**How the strain along [100] under uniaxial stress sets the density of RhRu5 (Pmm2)**

The task: find the strain along [100] under uniaxial stress at which RhRu5 (Pmm2) has a density of 12.535 g/cm³, give or take 0.010 g/cm³. Calculations with PET-OMAD-S, run in UPET, will answer it. In this tutorial, the only settings we can run are 0, +1.5, +3 and +4.5 %.

The first calculation, at +3 %, gives 12.438 g/cm³.

So far the value is too low. Since stretching a crystal usually lowers its density, the next setting should lie on the side this points to, so we try +1.5 %. It gives 12.536 g/cm³.

This result is close enough to the target of 12.535 g/cm³, and the search stops here after two runs.